The hunt for a set formation energy among crystals of space group Amm2

The search here runs through 9 crystals of space group Amm2, looking for a formation energy of -0.37 eV/atom within 0.09 eV/atom. Each candidate is calculated in turn with PBEsol, using the unnamed plane-wave code. Earlier calculations already give the mean nearest-neighbour distance of each candidate, as the table shows.

```json
[
  {"candidate": "Ta2NbCN2", "mean nearest-neighbour distance (Å)": 2.0901},
  {"candidate": "TiMoSi4", "mean nearest-neighbour distance (Å)": 2.4889},
  {"candidate": "Ti5VO10", "mean nearest-neighbour distance (Å)": 1.9155},
  {"candidate": "Al2Ga2As3P", "mean nearest-neighbour distance (Å)": 2.4105},
  {"candidate": "ThLa2Cd3Ir3", "mean nearest-neighbour distance (Å)": 2.8665},
  {"candidate": "HfTiPb2O6", "mean nearest-neighbour distance (Å)": 2.0364},
  {"candidate": "Co5RhMo2", "mean nearest-neighbour distance (Å)": 2.4860},
  {"candidate": "ScZrAgHg5", "mean nearest-neighbour distance (Å)": 2.9551},
  {"candidate": "GaAl3N4", "mean nearest-neighbour distance (Å)": 1.8800}
]
```

For crystals of space group Amm2, earlier calculations suggest that the formation energy is mostly higher when the mean nearest-neighbour distance is larger. The choice of candidates follows that trend.

First up is Ta2NbCN2, with a result of -1.01 eV/atom. Since the value is below the target, Al2Ga2As3P follows, its mean nearest-neighbour distance of 2.4105 Å being larger. It returns -0.40 eV/atom. That matches the target of -0.37 eV/atom, so this crystal is the one sought.